### Screening crystals of space group R3 that contain nitrogen for a given band gap

Among 9 crystals of space group R3 that contain nitrogen, I looked for one with a band gap of 2.43 eV (within 0.10 eV), calculating candidates one by one with PBE in Quantum ESPRESSO 7.5.

The table below gives the volume per atom of the candidates, taken from earlier calculations.

```
candidate  volume per atom (Å³)
Al5GaN6                  10.849
Zr3Ge3N8                 13.771
AlB5N6                    6.681
Hf3Si3N8                 11.926
ScAl5N6                  11.224
Hf3Ge3N8                 13.713
Zr6PC2N                  16.373
AlIn5N6                  14.943
Zr3Si3N8                 12.027
```

For crystals of space group R3 that contain nitrogen, previous results indicate that the volume per atom and the band gap tend to move in opposite directions: where the volume per atom is larger, the band gap is mostly smaller. This informs the order of candidates.

For the first candidate, ScAl5N6, the band gap comes out as 3.82 eV.

Since the result is above the target, I chose a crystal with a larger volume per atom, namely Hf3Ge3N8 (13.713 Å³), which gave 1.12 eV.

Draw a straight line through the last two points. It reaches the target at a volume per atom of roughly 12.505 Å³. Zr3Si3N8, at 12.027 Å³, is the closest match left. It gives 2.46 eV.

The result agrees with 2.43 eV, which identifies this crystal as the one sought.